Calculations with PBEsol in Quantum ESPRESSO are run on one candidate at a time to find which of 12 films with (11-20) faces has an ionisation energy of 4.77 eV, within 0.08 eV.

The band gap of each candidate, from earlier calculations, is listed below.

| candidate | crystal structure | film | band gap (eV) |
|---|---|---|---|
| In3SbAs2(11-20) | P3m1 | 6.6 Å | 0.3 |
| TaSi3C4(11-20) | P3m1 | 6.3 Å | 0.5 |
| SrCdF4(11-20) | R-3m | 5.9 Å | 3.9 |
| ScZn2Te3H(11-20) | P-6m2 | 3.9 Å | 0.7 |
| Na3LiS4(11-20) | P-6m2 | 6.5 Å | 1.2 |
| Ga3In2As5(11-20) | R3m | 4.1 Å | 1.5 |
| Hf2SN2(11-20) | P6_3/mmc | 7.1 Å | 1.8 |
| Ba2CaF6(11-20) | P-3m1 | 8.5 Å | 5.7 |
| Al5Ga3B2N10(11-20) | – | 8 Å, B at the surface | 2.2 |
| MgZn3HgS5(11-20) | R3m | 3.9 Å | 2.4 |
| Ga3SbP2(11-20) | P3m1 | 6.0 Å | 0.2 |
| Pb5TeSe4(11-20) | R-3m | 8.7 Å | 0.9 |

The choice is guided by earlier results for films with (11-20) faces: where the band gap is larger, the ionisation energy is mostly higher too. A first calculation, for TaSi3C4(11-20), gives 4.60 eV. Below target. Next is Pb5TeSe4(11-20), whose band gap is larger, at 0.9 eV. It returns 4.77 eV. This crystal is the one sought, and the search ends.